We seek the strain along [100] under uniaxial stress at which HfNiSi2 (Pmn2_1) attains a uniaxial stress of -1.346 GPa, within 0.200 GPa, using PBE calculations in VASP 6.6.1. Calculations are, however, available only at -1.5, -0.75, +0.75 and +1.5 %, so the answer must be drawn from these settings alone.

The calculation at +1.5 % returns 2.482 GPa. Because more stretching needs more tensile stress, a value that is too high indicates which side of the range to explore. The next run, at -0.75 %, yields -1.245 GPa. The target of -1.346 GPa is thereby met to within the tolerance, and the search stops here.